Which of 11 films that contain arsenic has an electron affinity of 3.91 eV, within 0.05 eV? The electron affinity is calculated for one candidate at a time, with PBEsol in GPAW. The table lists the band gap of each candidate, taken from earlier calculations.

| candidate | crystal structure | film | band gap (eV) |
|---|---|---|---|
| LiInAsCl(11-20) | R3m | 6.3 Å | 1.04 |
| Al2AsP(11-20) | P3m1 | 9.8 Å | 1.60 |
| AlGa4As5(100) | Imm2 | 6.0 Å | 0.19 |
| Cd4AsPCl2(11-20) | – | 9 Å, As at the surface | 0.83 |
| Al4AsP3(010) | Cm | 5.9 Å | 0.29 |
| ZnSiBiAs(11-20) | R3m | 8.3 Å | 0.21 |
| Ga5SbAs4(100) | Imm2 | 8.1 Å | 0.89 |
| AlGa2As2P(11-20) | P3m1 | 4.0 Å | 1.74 |
| Al2Ga3As5(010) | Cm | 6.0 Å | 0.19 |
| Al5Sb3As2(11-20) | – | 11 Å, As at the surface | 1.23 |
| K2Sn2AsP(10-10) | – | 7 Å, P at the surface | 0.42 |

Among films that contain arsenic, a larger band gap mostly goes with a smaller electron affinity, according to earlier results. The search uses this to choose the next candidate. First in line is Al5Sb3As2(11-20), with a calculated value of 4.03 eV. Since the value is too high, we turn to Al2AsP(11-20), with a larger band gap of 1.60 eV. The result is 4.00 eV. The result lies above the target. The next candidate therefore has a larger band gap: AlGa2As2P(11-20), at 1.74 eV, which gives 3.78 eV. No match was found. The expected band gap lies between 1.60 eV and 1.74 eV, based on the results collected and on the rule that steered the search. None of the candidates not yet tried falls inside this interval. The one that came closest was Al2AsP(11-20), with 4.00 eV.